## Screening of crystals that contain selenium for a target minimum direct gap

Among 11 crystals that contain selenium, a crystal with a minimum direct gap of 0.41 eV within 0.02 eV is sought. The minimum direct gap is calculated for one candidate at a time, with PBEsol+D3(BJ) in GPAW. Before these calculations, the structures were relaxed with PBE+D3(BJ). Known values of mean atomic mass for all candidates are given in the following table.

```
candidate  structure  mean atomic mass (u)
Bi2Se3          Pnma                130.97
GaSe             R3m                 74.35
In2SeS         P-6m2                 85.17
Sn4Se3S5        P3m1                 72.67
GaSe           P-6m2                 74.35
Sb4Te4SeS         Pm                110.85
As2Se3          C2/m                 77.35
As2Se3          Pnma                 77.35
Sn3SeS5           Cm                 66.16
SnSeS         P6_3mc                 76.58
SiSe2           Ibam                 62.01
```

The choice is guided by earlier results for crystals that contain selenium, in which a higher mean atomic mass mostly came with a smaller minimum direct gap.

For SnSeS, the first candidate, a minimum direct gap of 0.87 eV is obtained. As the last value lies above the target, Sb4Te4SeS, with a higher mean atomic mass of 110.85 u, follows. It yields 0.38 eV. A lower mean atomic mass is sought because the last value is too low. The candidate In2SeS (85.17 u) is taken and gives 0.40 eV. This result is close enough to 0.41 eV, and the crystal is taken as the one sought. In total, three runs were made.